Which of 13 crystals that contain indium has a maximum zone-centre phonon frequency without LO shift of 247.9 cm⁻¹, within 20.0 cm⁻¹? To answer this, I calculated the maximum zone-centre phonon frequency without LO shift of one candidate after another with MACE-MPA-0 in MACE. Each candidate's mean nearest-neighbour distance was already available from earlier calculations. I list them here.

<table>
<tr><th>candidate</th><th>structure</th><th>mean nearest-neighbour distance (Å)</th></tr>
<tr><td>GaIn5As5N</td><td>P3m1</td><td>2.530</td></tr>
<tr><td>InSbTe4</td><td>Cmmm</td><td>2.963</td></tr>
<tr><td>AlIn4Sb5</td><td>R3m</td><td>2.804</td></tr>
<tr><td>V4InAuSe8</td><td>F-43m</td><td>2.550</td></tr>
<tr><td>GaIn2As2P</td><td>P3m1</td><td>2.548</td></tr>
<tr><td>InAg6Sn</td><td>P4/mmm</td><td>2.998</td></tr>
<tr><td>InAuO</td><td>P4_222</td><td>2.144</td></tr>
<tr><td>Ba2TaInO6</td><td>P4/mmm</td><td>2.206</td></tr>
<tr><td>InCuGe2O6</td><td>R3</td><td>1.947</td></tr>
<tr><td>InIr3</td><td>Cu3Au type</td><td>2.816</td></tr>
<tr><td>ScIn3N4</td><td>P-43m</td><td>2.140</td></tr>
<tr><td>In2CdGeO6</td><td>P-6m2</td><td>2.015</td></tr>
<tr><td>In4Si3O12</td><td>I-43d</td><td>1.754</td></tr>
</table>

I picked the next candidate using a trend seen in earlier results for crystals that contain indium, where those with a larger mean nearest-neighbour distance mostly have a lower maximum zone-centre phonon frequency without LO shift. The maximum zone-centre phonon frequency without LO shift of Ba2TaInO6, the first candidate, is 728.8 cm⁻¹. Since the result exceeds the target, the next candidate has a larger mean nearest-neighbour distance. I took InSbTe4 (2.963 Å) and obtained 136.5 cm⁻¹. The last two results, joined by a straight line, point to a mean nearest-neighbour distance of about 2.821 Å. Among those left, InIr3 is closest, at 2.816 Å. It yields 175.1 cm⁻¹. Drawing a straight line through the two most recent results gives a mean nearest-neighbour distance of roughly 2.539 Å. I therefore calculated GaIn2As2P (2.548 Å), the nearest candidate left, and obtained 306.1 cm⁻¹. From a linear estimate based on the last two results, the target corresponds to a mean nearest-neighbour distance near 2.667 Å. The closest remaining candidate is V4InAuSe8, with 2.550 Å. Its result is 255.1 cm⁻¹. With this result, the crystal meets the target value 247.9 cm⁻¹, and no further candidates were needed.